A wanted maximum zone-centre phonon frequency without LO shift for BiSbO4 (Cmmm): finding the right biaxial strain in the (001) plane

At which biaxial strain in the (001) plane does the maximum zone-centre phonon frequency without LO shift of BiSbO4 (Cmmm) come to 712.02 cm⁻¹, within 3.00 cm⁻¹? This is found out here by a series of calculations with PBEsol, carried out in VASP. For this question, the settings at which runs can be carried out are -1.6, -0.8, 0, +0.8 and +1.6 %, and no others.

The search is started at 0 %, where 688.47 cm⁻¹ is obtained. So far the value is too low. One run is not enough to show which way to go, so the calculation is repeated at -1.6 %, giving 713.58 cm⁻¹. This is within the tolerance, so the search is complete.